The aim is to find which of 10 crystals of space group Pmmm has a formation energy of −0.330 eV/atom, within 0.010 eV/atom. The formation energy is calculated for one candidate at a time with TPSS in VASP.

For every candidate, the mean atomic mass is known beforehand, as shown below.

\begin{tabular}{lr}
\hline
candidate & mean atomic mass (u) \\
\hline
Ti3NbSi4 & 43.61 \\
NbCoNiIr & 100.69 \\
CoNiIrMo & 101.45 \\
TiAl2W & 71.42 \\
TiCoNiIr & 89.43 \\
Ti3VSi4 & 38.36 \\
ZrHfTi6O16 & 33.87 \\
Ti3TaSi4 & 54.61 \\
Ti3MoSi4 & 43.99 \\
TiAl2Mo & 49.45 \\
\hline
\end{tabular}

The next candidate was chosen using a trend from earlier results for crystals of space group Pmmm: a higher mean atomic mass mostly goes with a higher formation energy.

Starting with ZrHfTi6O16, the calculated formation energy is −3.142 eV/atom. Because this is too low, we move to a higher mean atomic mass and calculate CoNiIrMo, whose mean atomic mass is 101.45 u. This gives −0.068 eV/atom. From a straight line through the last two results, the target should lie at a mean atomic mass of about 95.69 u. NbCoNiIr, at 100.69 u, is the nearest of those left and gives −0.327 eV/atom. This crystal is therefore the one the search was looking for.